Finding the pressure that gives VRuBi2O6 (P4/mmm) a chosen volume per atom

The question here is at which pressure the volume per atom of VRuBi2O6 (P4/mmm) reaches 11.8 Å³, to within 0.1 Å³. We answer it with PBEsol calculations in VASP. The available settings are 0, 4, 8 and 12 GPa. Any answer therefore has to be one of these values.

At 4 GPa, the starting point, the calculation yields 11.6 Å³.

The result so far is too low. Since pressure lowers the volume per atom, the next setting should lie on the side that corrects this, so we ran 0 GPa, which gave 11.8 Å³. This meets the target within the tolerance, and the search stops here. All together, two runs were made.